### A screen of crystals of space group R-3 for a chosen density

Goal: a density of 3.808 g/cm³, within 0.080 g/cm³. Candidates: 9 crystals of space group R-3. Method: PBE in GPAW 26.7.0, one candidate per run.

Known in advance: the mean atomic mass of each candidate. Here it is:

```
candidate,mean atomic mass (u)
GePbB2O6,39.7
MoSiH2O6,22.2
MoGeH2O6,26.7
LiNbO3,29.6
MoSnH2O6,31.3
TiMnO3,30.2
YScB2O6,25.1
Na2NiO6,22.3
TiZnO3,32.2
```

In crystals of space group R-3, mean atomic mass and density mostly rise together: a higher mean atomic mass goes with a higher density. Earlier results show this, and we use it here.

For LiNbO3, the first candidate, the density is 4.292 g/cm³.

Too high. We move to a lower mean atomic mass and pick YScB2O6, whose mean atomic mass is 25.1 u. This gives 3.760 g/cm³.

So this is the crystal we were looking for.